Using rigid-ion Morse in LAMMPS 22 Jul 2025, we look for the pressure at which the mean nearest-neighbour distance of ZrSiO4 (R-3m) equals 1.7592 Å to within 0.0010 Å. Keep in mind that calculations are available only at 0, 2, 4 and 6 GPa, so the answer has to be one of these settings.

A first run at 0 GPa gives 1.7759 Å. So far the result is too high. Recall that pressure usually brings the atoms closer together. Following that, we try 4 GPa next and obtain 1.7588 Å. This is within the tolerance, so the search stops here.